We ask which of 8 crystals of space group P4mm has a Fermi velocity of 4.350 ×10⁵ m/s, within 0.080 ×10⁵ m/s. The Fermi velocity is calculated with rev-vdW-DF2 in VASP 6.6.1, one candidate at a time. Each candidate's mean nearest-neighbour distance is known from earlier calculations. These values are shown below.

| candidate | mean nearest-neighbour distance (Å) |
|---|---|
| Fe2SeS | 2.194 |
| TaCuRhRu | 2.630 |
| YAuO2 | 2.299 |
| Fe2PCl | 2.313 |
| TaAlRhRu | 2.622 |
| GaInPI | 2.830 |
| Cu2SeS | 2.340 |
| ZnSnS2 | 2.510 |

For crystals of space group P4mm, earlier results indicate that the Fermi velocity is mostly higher where the mean nearest-neighbour distance is larger. This relation helps in choosing which candidate to try.

The first candidate is GaInPI, and its Fermi velocity comes out as 6.486 ×10⁵ m/s. This is too high, so a crystal with a smaller mean nearest-neighbour distance is chosen next: ZnSnS2, with a mean nearest-neighbour distance of 2.510 Å. It gives 4.254 ×10⁵ m/s. That falls short of the target, which points to a larger mean nearest-neighbour distance. The next candidate is TaAlRhRu (2.622 Å), and it yields 4.328 ×10⁵ m/s. The search thus ends with this crystal, which matches the target of 4.350 ×10⁵ m/s within the tolerance. In total it took three runs.